**Finding the share of Cl replaced by Br that gives BeCl2 (Ibam) the wanted band gap**

Question: at which share of Cl replaced by Br does BeCl2 (Ibam) reach a band gap of 5.6 eV, to within 0.1 eV? The answer comes from rev-vdW-DF2 calculations run in VASP 6.6.1. Keep in mind that results exist only at 0, 25, 50, 75 and 100 %.

We start at 100 %, which gives 5.1 eV. At the end of the range, the first run gave a value that is too low. That leaves settings on one side only. Next is 75 %, which gives 5.3 eV.

Still short of the target, though moving the right way. Going on to 50 % gives 5.6 eV. That is within the tolerance, so the search stops here.

For reference, this is the full set of runs, in the order in which we made them.

| share replaced (%) | band gap (eV) |
|---|---|
| 100 | 5.1 |
| 75 | 5.3 |
| 50 | 5.6 |